For SrTiO3 (I4/mcm), the minimum direct gap depends on the biaxial strain in the (001) plane. The aim is a minimum direct gap of 4.092 eV, within 0.010 eV. We calculate it with GLLB-SC in GPAW 26.7.0. The geometries were not relaxed with the same method. They had been relaxed with PBE in advance. Only the settings -3, -2, -1 and 0 % can be computed. Values between them are not available.

The first setting is -1 %. It gives 3.992 eV. The result lies too low. A single run cannot tell us the direction. A second run at -3 % gives 4.188 eV. A straight line through the last two runs reaches the target at about -2.0 %. The nearest available setting is -2 %. It gives 4.089 eV. The target of 4.092 eV is thus met. The search required three runs.

The table below lists all runs described above, in the order in which they were made.

```
strain (%)  minimum direct gap (eV)
-1                            3.992
-3                            4.188
-2                            4.089
```